This search covers 13 crystals with the rock-salt structure. The target is a density of 6.133 g/cm³, within 0.300 g/cm³, calculated with RPBE in the unnamed plane-wave code for one candidate at a time. Each candidate's mean atomic mass is known beforehand and given in the table.

| candidate | mean atomic mass (u) |
|---|---|
| TaC | 96.48 |
| AlN | 20.49 |
| SrO | 51.81 |
| LuN | 94.49 |
| CdO | 64.20 |
| MgO | 20.15 |
| NbC | 52.46 |
| PbS | 119.63 |
| LaSe | 108.94 |
| LiCl | 21.20 |
| BaS | 84.70 |
| GeSe | 75.80 |
| SnTe | 123.16 |

Earlier results for crystals with the rock-salt structure show that those with a higher mean atomic mass mostly have a higher density. This guides the choice of candidates.

The search begins with PbS. Its density is calculated as 7.062 g/cm³. Since the result is too high, LaSe is chosen next for its lower mean atomic mass of 108.94 u. The result is 6.187 g/cm³. This lies within the tolerance of the target, and the crystal is the one looked for. The search ends after two runs.